Which of 10 films that contain selenium has a work function of 4.88 eV, within 0.04 eV, is determined with PBEsol in VASP 6.6.1, the work function being calculated for one candidate at a time. The table below lists the mean nearest-neighbour distance of the candidates as known from earlier calculations.

| candidate | crystal structure | film | mean nearest-neighbour distance (Å) |
|---|---|---|---|
| SbSe3(100) | P4/mmm | 11.6 Å | 2.7100 |
| Cu2SeO(110) | – | 8 Å, O at the surface | 2.0288 |
| OsSbSe(001) | P2_1/c | 8.9 Å | 2.4565 |
| ZnCuSe2(11-20) | R3m | 7.8 Å | 2.3292 |
| PdPtSe4(010) | P2_1/c | 8.7 Å | 2.4211 |
| Ni2SeS(11-20) | P-6m2 | 7.0 Å | 2.2246 |
| ZrSiSe(100) | P4/nmm | 12.6 Å | 2.6435 |
| Sn2Sb2Te4Se(010) | Cm | 9.1 Å | 2.8615 |
| Bi2TeSe(11-20) | R-3m | 9.4 Å | 2.8916 |
| TeSe(110) | P4/mmm | 11.6 Å | 2.8652 |

Among films that contain selenium, a smaller work function is mostly seen where the mean nearest-neighbour distance is larger, according to earlier results. This guides the selection.

For ZrSiSe(100), taken first, the work function is found to be 4.57 eV.

Too low a value is obtained, so the search moves to a smaller mean nearest-neighbour distance. For OsSbSe(001), with 2.4565 Å, the result is 4.66 eV.

The result falls short of the target, and a candidate with a smaller mean nearest-neighbour distance is therefore chosen, namely ZnCuSe2(11-20) (2.3292 Å). It yields 5.57 eV.

A straight line through the last two results places the target at a mean nearest-neighbour distance of about 2.4257 Å. Of the remaining candidates, PdPtSe4(010) comes nearest (2.4211 Å) and gives 4.88 eV.

The crystal sought is thus found after four runs.